I want to find, among 9 crystals of space group Cmmm, one with a maximum zone-centre phonon frequency without LO shift of 204.56 cm⁻¹, within 20.00 cm⁻¹. I compute the candidates one after another with PBEsol in VASP 6.6.1. Before starting, I collect the known volume per atom of each candidate from earlier calculations in a table.

```
candidate,volume per atom (Å³)
TiSiO4,9.12
TiC3O8,8.75
Ti2AlGa,15.41
VMo3,14.76
Ge3SnO8,10.10
TiGe3O8,9.69
SnPb7Se4S4,26.83
TiSi3O8,8.48
TiSn3O8,11.76
```

I guide the choice by a trend seen in earlier results for crystals of space group Cmmm: those with a larger volume per atom mostly have a lower maximum zone-centre phonon frequency without LO shift.

I start with TiSi3O8. Its maximum zone-centre phonon frequency without LO shift comes out as 896.74 cm⁻¹.

Since the result exceeds the target, I choose Ti2AlGa, with a larger volume per atom of 15.41 Å³. It yields 346.12 cm⁻¹.

Too high. The next candidate has a larger volume per atom: SnPb7Se4S4 (26.83 Å³). The result is 213.61 cm⁻¹.

With this crystal the target is met, and I end the search after three runs.